I want to find which of the 10 crystals that contain indium reaches a band gap of 0.94 eV, within 0.04 eV. To answer this I calculate one candidate at a time with LDA in SIESTA 5.4.2. The geometries come from an earlier relaxation with PBE. Known values of the mean atomic mass for all candidates:

```
candidate	mean atomic mass (u)
AlGaInP3 (P3m1)	50.7
Sc2InN3 (Immm)	41.1
InCu (P4/mmm)	89.2
Ga5In3As4N4 (P3m1)	65.5
AlInB2N4 (R3m)	27.4
In2CuSe3Br (P1)	87.1
In8Te6SeS (Cmm2)	112.2
Y3InN4 (R-3m)	54.7
In4Se3S3 (R32)	79.2
AlIn2BN4 (Cm)	40.4
```

Earlier results for crystals that contain indium show that those with a higher mean atomic mass mostly have a smaller band gap. This relation guides the choice among the candidates.

1. First run: In8Te6SeS, giving 0.00 eV.
2. Below the target, so next comes Y3InN4, whose mean atomic mass is lower at 54.7 u. It gives 0.85 eV.
3. The straight line through the last two results meets the target near a mean atomic mass of 48.6 u, so I ran AlGaInP3, whose mean atomic mass of 50.7 u is the closest left. It gives 0.92 eV.

That is within tolerance of the target, so this is the crystal the search was for.